**Screening crystals that contain germanium for a target minimum direct gap**

The question is which of 11 crystals that contain germanium has a minimum direct gap of 2.51 eV, within 0.10 eV. The minimum direct gap is calculated with rVV10 in the unnamed plane-wave code, one candidate at a time. The table below gives the known mean atomic mass of each candidate.

| candidate | structure | mean atomic mass (u) |
|---|---|---|
| Ge4SnTe4Se | R3m | 100 |
| GeBi3SbSe7 | P3m1 | 115 |
| Y3GeSbS7 | P3m1 | 57 |
| GeTe | wurtzite | 100 |
| Ge4Sn4Te9S3 | P1 | 100 |
| InGeSb3S7 | P3m1 | 65 |
| GeSnF4 | P2_1 | 45 |
| Sr2GeSnF8 | P4mm | 43 |
| Ge2BrN | Pmn2_1 | 60 |
| Ge4NClF4 | Cm | 42 |
| Ge2SeS | Pm | 64 |

Looking at earlier results for crystals that contain germanium, the ones with a higher mean atomic mass mostly show a smaller minimum direct gap, so the mean atomic mass serves as a guide in the choice.

1. Starting with Ge4Sn4Te9S3, the result is 0.42 eV.
2. To bring the value up, the next candidate needs a lower mean atomic mass. That is Y3GeSbS7, with 57 u, which gives 1.18 eV.
3. That is too low, so the next candidate should have a lower mean atomic mass: Ge4NClF4, with 42 u. It gives 2.50 eV.

So this crystal is the one, found after three runs.